The question was which of 10 crystals of space group Pmc2_1 had a minimum direct gap of 0.67 eV, within 0.06 eV. We calculated the minimum direct gap one candidate at a time, with PBE in VASP 6.6.1.

We already had the mean atomic mass of all candidates. Here it is.

| candidate | mean atomic mass (u) |
|---|---|
| BiSbTe3 | 142.7 |
| ZrGeO4 | 38.0 |
| YGaN2 | 46.7 |
| GaInAsP | 72.6 |
| BiSbS3 | 85.4 |
| Cu2IBr | 83.5 |
| BiSbSe3 | 113.5 |
| ScNbO4 | 33.6 |
| VGaO4 | 30.8 |
| SiGe | 50.4 |

The choice followed earlier results for crystals of space group Pmc2_1. In these, the minimum direct gap was mostly smaller where the mean atomic mass was higher. We started with YGaN2. It gave 1.36 eV. The result was above the target. We chose GaInAsP, whose mean atomic mass was higher at 72.6 u. It gave 0.32 eV. That was too low. So a crystal with a lower mean atomic mass came next: SiGe, with 50.4 u. It gave 0.69 eV. That was within the tolerance, so this crystal was the one sought. No more crystals were tried.